PBE calculations in Quantum ESPRESSO are used to identify, among 12 crystals that contain bromine, a crystal whose bulk modulus equals 10.3 GPa within 1.0 GPa. One candidate is calculated at a time. The following table lists the candidates together with their volume per atom, taken from earlier calculations.

| candidate | structure | volume per atom (Å³) |
|---|---|---|
| Cs8BaPbBr12 | R-3 | 46.577 |
| LiBr | wurtzite | 25.656 |
| Rb3BrCl2 | P-6m2 | 39.307 |
| BaBr2 | fluorite | 39.174 |
| K2ReBr6 | Fm-3m | 33.531 |
| Na2BrCl | P4/mmm | 25.480 |
| NaBr | rock salt | 27.534 |
| Rb4Br3Cl | Pm-3m | 41.858 |
| Cs2Rb2PBr | R-3m | 51.375 |
| Li4BrCl3 | Pm-3m | 18.098 |
| ScV2BrN2 | P-6m2 | 13.150 |
| KScPBr | R3m | 27.004 |

Candidates are selected on the basis that, for crystals that contain bromine, earlier results mostly link a larger volume per atom with a lower bulk modulus.

The search begins with Na2BrCl, for which a bulk modulus of 21.1 GPa is calculated. The result lies above the target, and the next candidate is therefore NaBr, whose volume per atom is larger at 27.534 Å³. A value of 19.4 GPa is obtained. The value exceeds the target, so a candidate with a larger volume per atom is chosen. For K2ReBr6 (33.531 Å³), 10.9 GPa is obtained. The target of 10.3 GPa is thus met by this crystal, and no further candidates were examined.